**Selecting from crystals of four elements by band gap**

The aim is to find which of 12 crystals of four elements has a band gap of 1.277 eV, to within 0.200 eV. The band gap is calculated for one candidate at a time with HSEsol in the unnamed plane-wave code. All structures used here had previously been relaxed with PBE. For each candidate, the mean atomic mass is known in advance:

\begin{tabular}{lrr}
\hline
candidate & structure & mean atomic mass (u) \\
\hline
ScZn2Ga3O8 & R-3m & 36.63 \\
Al3GaInAs5 & R3m & 64.01 \\
Lu2AlGaO6 & R3 & 54.26 \\
AlInAsP & R3m & 61.92 \\
ScZnGaO4 & Imma & 34.87 \\
KIn2AgSe4 & I-4 & 86.56 \\
K4TaSbO6 & P3 & 46.26 \\
Li2NbVO6 & R-3 & 25.37 \\
Hg2PbSe2S & P-3m1 & 133.06 \\
ZnIn2PbO6 & P-6m2 & 59.82 \\
BaHfAl2O6 & P4/mmm & 46.58 \\
Cs2InTlCl6 & R3m & 79.77 \\
\hline
\end{tabular}

Candidates are picked using a trend seen in earlier results for crystals of four elements, where a higher mean atomic mass mostly goes with a smaller band gap.

The search starts with ScZn2Ga3O8, which gives 4.037 eV.

Since this lies above the target, the next candidate is Cs2InTlCl6, with a higher mean atomic mass of 79.77 u. It gives 1.087 eV.

This crystal is therefore the one that was looked for, and no further candidates need checking.